Calculations with GFN1-xTB in tblite were used to determine the biaxial strain in the (110) plane for which CuAg3I4 (P-43m) reaches an effective hole mass of 0.85 mₑ, within 0.01 mₑ. The available runs are restricted to 0, +0.8, +1.6 and +2.4 %, and intermediate settings were not computed.

A first calculation at 0 % yields 0.71 mₑ. With the first run at an extreme setting giving too low a value, there was only one way to go, and +1.6 % was run next, giving 0.85 mₑ. That is close enough to the target, 0.85 mₑ, and the search stops here after two runs.